One of 8 crystals of space group C2/m that contain chlorine is to be found whose bulk modulus is 18.8 GPa, to within 0.1 GPa. PBE+D3(BJ) calculations in VASP treat one candidate at a time. The volume per atom of each candidate is known from earlier calculations and listed below.

```json
[
  {"candidate": "MgCdCl4", "volume per atom (Å³)": 23.562},
  {"candidate": "CdHgCl4", "volume per atom (Å³)": 25.534},
  {"candidate": "Mg2CdCl6", "volume per atom (Å³)": 23.093},
  {"candidate": "CaCdCl4", "volume per atom (Å³)": 26.122},
  {"candidate": "CaMg2Cl6", "volume per atom (Å³)": 23.832},
  {"candidate": "InAgCl4", "volume per atom (Å³)": 25.094},
  {"candidate": "LiBiCl4", "volume per atom (Å³)": 25.600},
  {"candidate": "Mg2ZnCl6", "volume per atom (Å³)": 21.778}
]
```

Guide: among crystals of space group C2/m that contain chlorine, earlier results link a larger volume per atom with a lower bulk modulus in most cases. For CaMg2Cl6, the first candidate, the bulk modulus is 20.9 GPa. Too high, so next a crystal with a larger volume per atom: InAgCl4, at 25.094 Å³. It gives 18.8 GPa. With this result the target 18.8 GPa is met, and this crystal is the answer.